Which of the crystals of three elements has the wanted effective hole mass

Target effective hole mass: 1.011 mₑ, within 0.050 mₑ. Candidates: 12 crystals of three elements. Calculated one by one, LDA, GPAW 26.7.0 with local orbitals. Note on geometry. Relaxed earlier with r2SCAN+rVV10, a different method.

Earlier calculations give the minimum direct gap of each candidate. They are listed below.

| candidate | structure | minimum direct gap (eV) |
|---|---|---|
| Ge2Bi2Se5 | P-3m1 | 0.37 |
| In2Ge2S5 | P-3m1 | 0.69 |
| BePbS2 | P-6m2 | 1.14 |
| Ge2TeSe | Pmc2_1 | 0.72 |
| Ge4Te3Se | Pm | 0.48 |
| CdSnO2 | P4/nmm | 1.20 |
| WMoO6 | Pm | 2.20 |
| Ge4Se3S | Pm | 0.88 |
| Sn4Se3S | Pm | 0.88 |
| GeSnSe2 | Pm | 0.85 |
| SnPS3 | R-3 | 1.59 |
| B2PN | Amm2 | 1.04 |

Among crystals of three elements, earlier results link a larger minimum direct gap to a larger effective hole mass in most cases. The choice follows this.

1. Began with GeSnSe2, which gives 0.333 mₑ.
2. Under target, so larger minimum direct gap next. Candidate SnPS3, minimum direct gap 1.59 eV. Result: 0.642 mₑ.
3. This is below the target, so a crystal with a larger minimum direct gap is next: WMoO6, with 2.20 eV. It gives 1.705 mₑ.

Result: none. Wanted a crystal with a minimum direct gap between 1.59 eV and 2.20 eV. This follows from the results so far and the rule that guided the search. No remaining candidate has a value there. SnPS3 was nearest, at 0.642 mₑ.